## Finding the biaxial strain in the (0001) plane at which SrSnB2O6 (R-3) reaches a set birefringence

Question: which biaxial strain in the (0001) plane gives SrSnB2O6 (R-3) a birefringence of -0.194, within 0.002? It is answered by runs with PBE in VASP. At settings other than 0, +1, +2 and +3 %, no runs are possible.

The first run, at +2 %, gives -0.179.

Too high so far. A second run at +1 %, needed to see the direction, gives -0.164.

From the last two runs, a linear estimate gives about +3.0 %. Of the settings available, +3 % is nearest: -0.194.

The search therefore ends here, after three runs, with a result close enough to -0.194.

Each run mentioned above appears in the following table, in the order it was made.

```
strain (%)  birefringence, extraordinary less ordinary index
2                                                     −0.179
1                                                     −0.164
3                                                     −0.194
```